How to find the thickness of a film with (11-20) faces that gives TaNbN2 (P-6m2) a wanted density of states near the Fermi level

We want to find the thickness of a film with (11-20) faces at which TaNbN2 (P-6m2) has a density of states near the Fermi level of 0.48 states/eV per atom, allowing 0.02 states/eV per atom either way. Each run is a calculation with PBE in CP2K 2026.2. Runs are available at 4.5, 6, 7.4 and 8.9 Å and at no other settings.

Starting at 8.9 Å, the calculation returns 0.37 states/eV per atom.

The value from the first run, made at the end of the range, is too low. The remaining settings all lie on one side, so 7.4 Å comes next. It yields 0.48 states/eV per atom. This is within the tolerance of the target, so the search ends here after two runs.